Matching a wanted bulk modulus within a set of crystals of space group Pmn2_1 that contain silicon

Among 9 crystals of space group Pmn2_1 that contain silicon, one with a bulk modulus of 67.22 GPa, within 4.00 GPa, is sought. Calculations with PET-MAD-S 1.6 in UPET 0.3.1 are run one candidate at a time.

Earlier calculations give the volume per atom of each candidate. The table lists these values.

| candidate | volume per atom (Å³) |
|---|---|
| ZrHfSi2 | 17.31 |
| HfPtSi2 | 15.38 |
| Ag2SiSn | 19.91 |
| ZrTaSi2 | 16.19 |
| Pd2SiSn | 17.09 |
| ZrTiSi2 | 16.27 |
| MgAl2InSi2 | 18.70 |
| Ti2SiSn | 17.68 |
| HfIrSi2 | 15.09 |

For crystals of space group Pmn2_1 that contain silicon, earlier results link the volume per atom and the bulk modulus. A larger volume per atom mostly means a lower bulk modulus. The choice of candidates follows this rule.

First, ZrTaSi2 is calculated. The result is 166.02 GPa.

This is too high, so the next candidate has a larger volume per atom: Ag2SiSn, with 19.91 Å³. It gives 69.99 GPa.

This is the crystal we were looking for. No more candidates are needed.